# Finding the strain along [001] under uniaxial stress that gives Lu2TaNbO8 (Immm) a target volume per atom

A volume per atom of 12.816 Å³, within 0.020 Å³, is targeted for Lu2TaNbO8 (Immm) by varying the strain along [001] under uniaxial stress. All runs were made in UPET 0.3.1 with PET-OMAD-S. The available settings are limited to -1.2, 0, +1.2 and +2.4 %.

At +2.4 %, a value of 13.165 Å³ is obtained. The value so far is too high. Since stretching a crystal usually gives it more volume, the next run uses 0 %, which gives 12.929 Å³. A linear estimate from the last two runs puts the target at about −1.1 %. The closest setting available, −1.2 %, was used and gives 12.814 Å³. The result is close enough to the target of 12.816 Å³, and three runs were needed in total.

The runs are summarized in the following table, in chronological order.

```
strain (%)  volume per atom (Å³)
2.4                       13.165
0                         12.929
−1.2                      12.814
```